Among 13 crystals of the Cu3Au type, one with an elastic constant C44 of 23 GPa, within 5 GPa, is sought. The elastic constant C44 is calculated for one candidate after another with PET-OMat-S in UPET 0.3.1. The candidates are listed below together with their volume per atom, taken from earlier calculations.

```
candidate  volume per atom (Å³)
YGa3                       19.8
Fe3Ge                      12.0
YPd3                       17.6
NbRh3                      14.8
TiCo3                      11.4
ScIr3                      15.4
Co3W                       11.6
AlPt3                      15.0
PdIr3                      14.7
Mn3Ge                      12.2
LaSn3                      27.9
La3Al                      30.8
Ni3Pd                      12.0
```

It is known from earlier results for crystals of the Cu3Au type that the elastic constant C44 is mostly lower when the volume per atom is larger. The search is directed accordingly. An elastic constant C44 of 98 GPa is obtained for the first candidate, Fe3Ge. The result exceeds the target, and a candidate with a larger volume per atom is therefore chosen, namely YGa3 (19.8 Å³). It yields 31 GPa. The value lies above the target. The next candidate, LaSn3, has a larger volume per atom (27.9 Å³) and yields 34 GPa. With LaSn3, the search moves away from the target despite the rule of thumb, indicating that the volume per atom is not all that counts. Further candidates are considered. As the value is too high, La3Al is calculated next, its volume per atom being larger at 30.8 Å³. The result is 25 GPa. With this result, the search is concluded. This crystal meets the target.